We want the pressure that brings the mean nearest-neighbour distance of Si (I-43m) to 2.3348 Å, to within 0.0010 Å. Calculations with PET-OMAD-S in UPET 0.3.1 are used to find it. Runs are limited to 0, 0.5, 1, 1.5 and 2 GPa, and no other setting can be chosen.

Our first setting is 2 GPa. The result is 2.3221 Å. The current value is too low. Since pressure usually brings the atoms closer together, the next setting has to lie on the side that corrects this, which is 1.5 GPa. It gives 2.3268 Å. Drawing a straight line through the last two results, we expect the target near 0.65 GPa. We run the closest available setting, 0.5 GPa, and get 2.3367 Å. The target is bracketed by the runs at 0.5 GPa and 1.5 GPa. A run at 1 GPa, in between, gives 2.3317 Å. The target of 2.3348 Å lies between the results for 0.5 GPa and 1 GPa, which are neighbouring settings, but neither result is within the tolerance. The closer of the two is 0.5 GPa, with 2.3367 Å. A straight line between the two results reaches the target at about 0.69 GPa.